The task is to find the share of Pd replaced by Pt at which the lattice parameter c of PdTe2 (CdI2 type) reaches 5.124 Å, within 0.003 Å, using PBEsol calculations in GPAW. Only the settings 0, 33.3, 66.7 and 100 % were available for the runs.

Starting at 0 %, the calculation gives 5.068 Å. With the first setting already at the limit of the range and its result too low, every remaining candidate lies on one side. Next in line is 33.3 %, with a result of 5.085 Å. Further along in the same direction, the run at 66.7 % gives 5.101 Å. Moving in the right direction but falling short, the search continues at 100 %, which gives 5.123 Å. With this value inside the tolerance, the search stops after four runs.

The complete set of runs, in the order in which they were made, is given in the table below.

```
share replaced (%),c (Å)
0,5.068
33.3,5.085
66.7,5.101
100,5.123
```